## The bulk modulus of crystals of space group P4/mmm: finding a match to a target

The task: find which of 10 crystals of space group P4/mmm reaches a bulk modulus of 87.3 GPa, within 4.0 GPa, calculating one candidate at a time with PET-OMat-S in UPET 0.3.1. Known values of volume per atom from earlier calculations:

```
candidate  volume per atom (Å³)
SrYFe2O5                   12.9
MnFe2Co                    11.3
Al4AgPd                    18.5
Mn5Co4Pd                   12.3
AgAu2Sn                    19.8
CoCu2Ag                    13.1
K3BaSe2Cl                  40.3
NiPd                       13.2
WMo3                       15.9
MgPt2W                     15.7
```

Among crystals of space group P4/mmm, a larger volume per atom mostly goes with lower values of bulk modulus, according to earlier results. The search uses this.

1. First comes MnFe2Co, which gives 195.8 GPa.
2. This is above the target. A candidate with a larger volume per atom should help, and AgAu2Sn has one, at 19.8 Å³. Its result is 88.8 GPa.

This is the crystal that was looked for, and the search ends.